Which of the crystals that contain potassium has the wanted band gap

Among 8 crystals that contain potassium, one is sought whose band gap lies within 0.080 eV of 4.179 eV. Candidates are calculated one after the other, using PBE+U in VASP 6.6.1. All calculations start from structures that had been relaxed with PBE.

For all candidates, the mean atomic mass is known in advance. It is listed here.

| candidate | structure | mean atomic mass (u) |
|---|---|---|
| Rb3KNi2O4 | Amm2 | 47.69 |
| RbK3Ni2O4 | Amm2 | 38.41 |
| Rb3KHg2O4 | Amm2 | 76.07 |
| KFeTe2 | C2/c | 87.54 |
| KNiF3 | cubic perovskite | 30.96 |
| K6MnCl8 | Fm-3m | 38.21 |
| RbKNiO2 | Cmcm | 43.05 |
| Rb3KNiHgO4 | Amm2 | 61.88 |

Earlier data on crystals that contain potassium link the mean atomic mass to the band gap. A higher mean atomic mass there mostly means a smaller band gap. This directs the search.

RbK3Ni2O4 is calculated first. It gives 2.770 eV.

Too low. KNiF3 is chosen next for its lower mean atomic mass of 30.96 u. The result is 5.153 eV.

Linear estimate from the last two results: mean atomic mass of about 34.01 u. Nearest remaining candidate: K6MnCl8, at 38.21 u. Result: 4.180 eV.

That is close enough to 4.179 eV. This crystal is the one looked for.